Calculations with PBE, performed in VASP 6.6.1, are used to locate the share of Co replaced by Rh at which Co3Ir (Pmm2) has a volume per atom of 12.7 Å³, within 0.1 Å³. Calculations are available only at the following settings: 0, 33.3, 66.7 and 100 %.

The search begins at 66.7 %, where the result is 13.6 Å³.

Because the value is above the target and its trend is not yet known, the next run is placed at 0 %. It gives 11.9 Å³.

A straight line through the previous two results meets the target at approximately 31 %. Running at the nearest available setting, 33.3 %, gives 12.7 Å³.

With this result inside the tolerance, the search is complete after three runs.